We want to know the strain along [1-100] under uniaxial stress at which WO3 (P6/mmm) has a volume per atom of 15.30 Å³, to within 0.02 Å³. The runs below were done with PBEsol in VASP 6.6.1. Keep in mind that runs exist for 0, +1, +2 and +3 % only.

We start at 0 %, which gives 15.08 Å³.

The value so far is too low. Since stretching a crystal usually gives it more volume, the next run moves to +1 %, which gives 15.19 Å³.

A straight line through the two latest points meets the target at roughly +2.0 %, so the next run is at the nearest available setting, +2 %. It yields 15.30 Å³.

This meets the target within the tolerance. In total the search took three runs.